### Setting the maximum zone-centre vibration frequency of PtS (P4_2/mmc) by adjustment of share of S replaced by Te

At which share of S replaced by Te does the maximum zone-centre vibration frequency of PtS (P4_2/mmc) come to 210 cm⁻¹, within 10 cm⁻¹? Calculations with PBEsol, performed in VASP, are used to answer this. Only the following settings can be evaluated: 0, 25, 50, 75 and 100 %.

The starting point is 25 %. The result there is 415 cm⁻¹. Since the result exceeds the target and the direction is not yet known, a further run is made at 0 %, giving 476 cm⁻¹. The last step went in the wrong direction, so the next run is made at 50 %, on the other side. It gives 339 cm⁻¹. Drawing a straight line through the two most recent results gives an estimate of about 97 %. At 100 %, the nearest setting available, the value is 217 cm⁻¹. The result is close enough to the target, and the search stops after four runs.